We searched for the pressure that brought the change in volume per atom of Zn2PbSbP (P4mm) to -2.1 %, within 0.3 %, using r2SCAN calculations in VASP 6.6.1. Runs were limited to 1, 2, 3 and 4 GPa, and the answer was sought among these settings only.

The search began with a run at 4 GPa and a result of -7.7 %. The first result, obtained at the end of the available range, was too low. Only one direction was left to search, and 3 GPa was tried next. It gave -5.9 %.

A straight line through the last two runs reached the target at about 0.9 GPa. The nearest available setting was 1 GPa, which gave -2.1 %. With this result inside the tolerance, the search was complete after three runs.